Task: find the pressure at which the lattice parameter b of Si3Ge (C2/m) reaches 3.8419 Å, within 0.0020 Å. Calculations use r2SCAN in VASP 6.6.1. Only 0, 1, 2, 3 and 4 GPa are available as settings for the runs.

At 0 GPa, the first calculation yields 3.8856 Å. The result so far is too high, and pressure usually shortens the lattice parameters. On that basis the search continues with 2 GPa, which returns 3.8588 Å. By a linear estimate the target lies at about 3.3 GPa. The nearest setting, 3 GPa, is run next and gives 3.8463 Å. Correct direction, insufficient step. Continuing to 4 GPa gives 3.8344 Å. No available setting meets the target. Settings 3 GPa and 4 GPa are adjacent and bracket 3.8419 Å, yet both miss it by more than the tolerance. Closest result: 3 GPa, with 3.8463 Å. A straight line between the two results crosses the target near 3.4 GPa.